At what biaxial strain in the (010) plane does ZrTi2Pb3O9 (Pmm2) arrive at a density of 7.923 g/cm³, give or take 0.020 g/cm³? The search below answers this with PET-OMat-S+D3(BJ) calculations in UPET. Runs are available at -4.5, -3, -1.5 and 0 % and at no other settings.

At 0 %, the opening run comes out at 7.787 g/cm³. So far the result is too low. Physics offers a guide here: stretching a crystal usually lowers its density. Following that hint, the next run uses -3 % and yields 8.091 g/cm³.

On a linear estimate, the target lies at about -1.3 %. The nearest setting that can be used is -1.5 %, and it gives 7.933 g/cm³. That falls inside the tolerance, which brings the search to a close.